### Search over the biaxial strain in the (111) plane for a target maximum zone-centre phonon frequency without LO shift of ZnO (zinc blende)

This search looked for the biaxial strain in the (111) plane that gave ZnO (zinc blende) a maximum zone-centre phonon frequency without LO shift of 377 cm⁻¹, within 1 cm⁻¹. The maximum zone-centre phonon frequency without LO shift was calculated with PBE, using CP2K. We were able to run the calculations at -1.5, -1, -0.5 and 0 % and at no other settings.

At 0 %, the first calculation gave 360 cm⁻¹. The value from the first run was too low, and that run had been made at one end of the range of settings. This left only settings on one side, and of these −0.5 % was run next, giving 366 cm⁻¹. A linear estimate from the last two runs put the target at about −1.42 %. The closest setting available was −1.5 %, and the run there gave 377 cm⁻¹. As this was close enough to 377 cm⁻¹, the search was finished.